Among 12 crystals that contain hafnium, we look for one whose Debye temperature comes to 294 K, with a tolerance of 10 K. We compute the Debye temperature candidate by candidate, using MACE-MPA-0 in MACE. The table below lists the volume per atom for each candidate, taken from earlier calculations.

| candidate | volume per atom (Å³) |
|---|---|
| HfCrN2 (P-3m1) | 10.678 |
| HfWSnC (R3m) | 15.976 |
| Zr3HfSi2C2 (Pm) | 14.566 |
| Hf3NbO8 (P2/m) | 12.674 |
| HfNbN2 (P4/mmm) | 11.350 |
| Hf4CoCu (C2/m) | 18.279 |
| Sr3HfTa2O9 (Cmmm) | 13.659 |
| ZrHfO4 (R-3m) | 11.160 |
| HfNbPb2O6 (P4/mmm) | 14.143 |
| MgHfAl2O6 (R3) | 9.994 |
| KScHf2O6 (Amm2) | 14.068 |
| HfSn3Se8 (Cmmm) | 26.802 |

To choose the next candidate, I rely on earlier results for crystals that contain hafnium: those with a larger volume per atom mostly have a lower Debye temperature.

The first candidate is HfCrN2, and its Debye temperature is 434 K.

Because the result is too high, we move to a larger volume per atom and choose HfWSnC (15.976 Å³). Its result is 294 K.

That is close enough to 294 K, and the search ends with this crystal.